### Finding the thickness of a hydrogen-capped film with (11-20) faces that gives Si3Ge (R3m) the wanted minimum direct gap

The aim here is to find the thickness of a hydrogen-capped film with (11-20) faces at which Si3Ge (R3m) has a minimum direct gap of 1.1 eV, within 0.1 eV. The calculations use PBEsol in the unnamed code. The available runs cover 3.9, 7.8, 11.6 and 15.5 Å, and nothing in between or beyond.

At 15.5 Å, the first result is 0.7 eV.

At the end of the range, the first run gave a value that is too low. That leaves settings on one side only. Next is 7.8 Å, which gives 1.1 eV. That counts as a match for the target, and the search ends here after two runs.